Which of 9 crystals with the rutile structure has a mean nearest-neighbour distance of 1.940 Å, within 0.020 Å? To answer this, the mean nearest-neighbour distance is calculated for one candidate at a time with HSE12s in the unnamed code.

The table below gives the known mean atomic mass of each candidate.

| candidate | mean atomic mass (u) |
|---|---|
| SnO2 | 50.2 |
| RuO2 | 44.4 |
| GeS2 | 45.6 |
| TiO2 | 26.6 |
| VS2 | 38.4 |
| RuSe2 | 86.3 |
| VO2 | 27.6 |
| RuS2 | 55.1 |
| GeO2 | 34.9 |

Earlier results for crystals with the rutile structure show that those with a higher mean atomic mass mostly have a larger mean nearest-neighbour distance. This trend, which holds for crystals with the rutile structure, guides the choice of candidates. The first calculation, for SnO2, yields 2.045 Å. Since the result exceeds the target, VS2 is chosen next for its lower mean atomic mass of 38.4 u. Its value is 2.256 Å. With VS2 the result moves the wrong way, so the mean atomic mass is only a rough guide. The search continues from here. Since the result exceeds the target, TiO2 is chosen next for its lower mean atomic mass of 26.6 u. Its value is 1.932 Å. The search therefore ends here, after three runs, with this crystal as the answer.